The aim was to find the uniaxial strain along x that brings the volume per atom of ZnS (wurtzite) to 20.45 Å³, within a tolerance of 0.05 Å³, on the basis of PBE calculations carried out in the unnamed code. Runs can be carried out only at -0.94, 0, +1.4 and +4.01 %, with no intermediate settings.

The search starts at 0 % with a result of 20.19 Å³. With the current value too low, the choice of the next setting follows from the fact that stretching a crystal usually gives it more volume. Accordingly, +4.01 % is calculated next and yields 20.99 Å³.

A straight line through the last two runs reaches the target at about +1.30 %. The nearest available setting is +1.4 %, which gives 20.47 Å³. With this result inside the tolerance, the search stops, having taken three runs in total.

For completeness, every run discussed in this section is collected in the following table in chronological order.

```
strain (%)	volume per atom (Å³)
0	20.19
4.01	20.99
1.4	20.47
```